The pressure at which ZnTe (wurtzite) has a maximum zone-centre phonon frequency without LO shift of 214.0 cm⁻¹ (tolerance 2.0 cm⁻¹) is determined from a series of PBEsol calculations with VASP 6.6.1. Calculations are available only at 0, 2, 4 and 6 GPa.

An initial calculation at 0 GPa gives 184.2 cm⁻¹. Run 1 was placed at a boundary setting and returned a value below the target. All remaining candidates lie on one side of it. The next run, at 2 GPa, returned 194.2 cm⁻¹. A straight line through the last two runs reaches the target at about 6.0 GPa. The nearest available setting is 6 GPa, which gives 214.3 cm⁻¹. This satisfies the tolerance for the target value 214.0 cm⁻¹, and the search ends after three runs.